Here, 13 crystals of space group I4mm are candidates. One of them should have a net spin moment per atom of 0.150 μB, within 0.030 μB. The candidates are calculated one by one with PBE, using GPAW 26.7.0.

For each candidate, volume per atom has already been calculated. The results are given in the table.

| candidate | volume per atom (Å³) |
|---|---|
| CoNiMo | 12.396 |
| NaLaVO4 | 12.704 |
| TaVSe5 | 37.863 |
| CoNiCu | 11.298 |
| K2OsH5Br | 18.325 |
| HfNbCrN3 | 10.743 |
| VWO5 | 16.899 |
| CeCu2SiGe | 17.123 |
| NiCuRh | 12.559 |
| K2OsI5Br | 39.698 |
| CoCuPt | 13.082 |
| FeCoPd | 13.026 |
| SrCeNiO4 | 13.116 |

Earlier results are available for crystals of space group I4mm. They show that those with a larger volume per atom mostly have a smaller net spin moment per atom, and the candidates are chosen accordingly.

First, FeCoPd is calculated. The result is 1.632 μB.

Too high a value is found. Next comes TaVSe5, whose volume per atom is larger, at 37.863 Å³. The result is 0.119 μB.

The value is too low. The next candidate, CeCu2SiGe, has a smaller volume per atom (17.123 Å³). For it, 0.085 μB is obtained.

For CeCu2SiGe, the value moved the wrong way. The volume per atom is therefore not the only factor. The search goes on. Since the last result is too low, VWO5 is chosen next for its smaller volume per atom of 16.899 Å³. The calculation gives 0.038 μB.

The rule of thumb fails for VWO5. Its result lies further from the target. The volume per atom alone is not enough. The search proceeds. A result that low called for a smaller volume per atom. The next candidate, SrCeNiO4, with a volume per atom of 13.116 Å³, gave 0.137 μB.

This is the crystal that was looked for, and the search ends.